The task for K2S (antifluorite) is to find the thickness of a film with (111) faces that brings its minimum direct gap to 2.499 eV, within 0.008 eV, using r2SCAN calculations in GPAW 26.7.0. Runs can be done at 4.2, 8.5, 12.7 and 17 Å only.

First run at 17 Å: 2.659 eV. With the starting run at the edge of the range and its value too high, all remaining candidates lie on one side. Result for 8.5 Å: 2.605 eV.

Still short of the target, though the direction was right. Next is 4.2 Å, with 2.498 eV. Close enough to 2.499 eV. Done after three runs.

For reference, here are the runs above in the sequence they were carried out.

```
thickness (Å)  minimum direct gap (eV)
17                               2.659
8.5                              2.605
4.2                              2.498
```